Calculations with LDA in CP2K are used to determine the share of Ga replaced by In at which GaAlN2 (P3m1) reaches a mean nearest-neighbour distance of 1.89 Å, allowing a deviation of 0.01 Å. Calculations are available only at 0, 33.3, 66.7 and 100 %, so the answer can be given only in terms of these settings.

At 66.7 %, the initial run produces 1.92 Å.

This is too high, and a single run does not show in which direction the setting should move, so a second run is made at 0 %, giving 1.89 Å.

This lies within the tolerance of the target, and the search therefore ends here.